This search targets a static permittivity of 17.2 (within 0.3) for Sr2CaO3 (P-3m1) by varying the biaxial strain in the (0001) plane. All runs use PBE in VASP. Calculations were feasible at -2.4, -1.2, 0, +1.2 and +2.4 % and at no other setting.

A first calculation at 0 % results in 19.5.

This is too high, and a single run does not show which direction to take, so I run a second calculation at −1.2 %. It gives 18.3.

The last two runs, joined by a straight line, put the target at roughly −2.3 %. At −2.4 %, the nearest available setting, I find 17.4.

The result agrees with 17.2 within the tolerance, which concluded the search. In total I made three runs.